This section describes a search among 13 crystals that contain gallium for a mean nearest-neighbour distance of 2.7389 Å, allowing 0.0300 Å. Candidates are calculated one at a time with SevenNet-l3i5 in SevenNet. For every candidate we already know the mean atomic mass, as given in the following table.

| candidate | structure | mean atomic mass (u) |
|---|---|---|
| ScAl3Ga4O12 | R3 | 30 |
| AlGa2SbAs2 | I-4m2 | 73 |
| GdGa3O6 | R3 | 46 |
| AlGa2In2Sb5 | P1 | 100 |
| GaInBiP | Cm | 106 |
| AlGa4P5 | Imm2 | 46 |
| Sc2AlGaN4 | Pm | 30 |
| ScGa3 | Cu3Au type | 64 |
| AlGaAsN | P3m1 | 46 |
| ScAl2GaN4 | P4mm | 28 |
| NbGa2W5 | P-4m2 | 144 |
| Ga2In3As2P3 | Imm2 | 73 |
| Ga3In2Sb5 | C2 | 105 |

Earlier results for crystals that contain gallium show that those with a higher mean atomic mass mostly have a larger mean nearest-neighbour distance. We use this to guide the choice among the candidates.

We begin with Ga2In3As2P3, whose mean nearest-neighbour distance comes out at 2.5100 Å. This is too low, so the next candidate should have a higher mean atomic mass. We take AlGa2In2Sb5, with a mean atomic mass of 100 u, and obtain 2.7265 Å. Since the result falls within the tolerance, the search ends with this crystal.